For Mg (hcp), the pressure is sought at which a lattice parameter c of 5.1553 Å is obtained, with a tolerance of 0.0100 Å. All runs were carried out with r2SCAN in GPAW 26.7.0. Only the settings 0, 2, 4 and 8 GPa could be sampled in the runs.

Starting at 4 GPa, the calculation yields 5.0116 Å. The last value was found to be too low. This points to the side of 0 GPa, because pressure usually shortens the lattice parameters, and a value of 5.1539 Å was obtained with that setting. The result therefore agrees with the target of 5.1553 Å within the tolerance, so no further runs were made. In total, two runs were required.